The goal is a minimum direct gap of 1.01 eV, with a tolerance of 0.10 eV. We go through 12 crystals that contain germanium one at a time and calculate the minimum direct gap with HSE06@PBE in GPAW 26.7.0. Before these calculations, we relax all crystal structures with PBEsol. The table below lists the known mean atomic mass for every candidate.

\begin{tabular}{lr}
\hline
candidate & mean atomic mass (u) \\
\hline
Cs2Ge2Br3Cl3 (P-4m2) & 75.71 \\
Mg2Ge (antifluorite) & 40.41 \\
Ge3Sn3N8 (Imm2) & 49.01 \\
MgIn2GeO6 (R3) & 42.26 \\
Cs2Ge2BrCl5 (Cmmm) & 66.82 \\
BaGeP2O8 (C2/m) & 33.33 \\
ZrGe2SnO6 (Amm2) & 45.12 \\
Zn2SiGeN4 (P2\_1) & 35.94 \\
Ge5Te3S2 (Cm) & 81.01 \\
Mg3In2GeO8 (Cm) & 35.94 \\
Hf2GeN4 (P2\_1/m) & 69.38 \\
Si3Ge (Imm2) & 39.22 \\
\hline
\end{tabular}

Among crystals that contain germanium, a higher mean atomic mass mostly goes with a smaller minimum direct gap, according to earlier results. The search uses this to choose among the candidates.

1. We start with Ge5Te3S2, which gives 0.72 eV.
2. The result lies below the target. We move to a lower mean atomic mass and take Cs2Ge2Br3Cl3 (75.71 u), which yields 0.98 eV.

The search therefore ends with this crystal as the one sought.